# Tuning the mean nearest-neighbour distance of Ga3PO7 (R3m) through the biaxial strain in the (0001) plane

At which biaxial strain in the (0001) plane does the mean nearest-neighbour distance of Ga3PO7 (R3m) come to 1.7337 Å, within 0.0010 Å? This is determined here by calculations with GFN1-xTB, carried out in tblite. Only the settings 0, +1, +2 and +3 % were available for the runs.

The search begins at +3 %, with a result of 1.7483 Å. At this point the result is too high. It is known that stretching a crystal usually moves its atoms apart. This points the search toward +1 %, where the value is 1.7364 Å.

The direction was correct, but the step fell short. Continuing to 0 % gives 1.7312 Å. Both neighbouring settings, 0 % and +1 %, miss the tolerance, although the target of 1.7337 Å lies between their results. The search therefore reports 0 % as the closest, with 1.7312 Å. Interpolating linearly between the two results gives an estimate of about +0.5 %.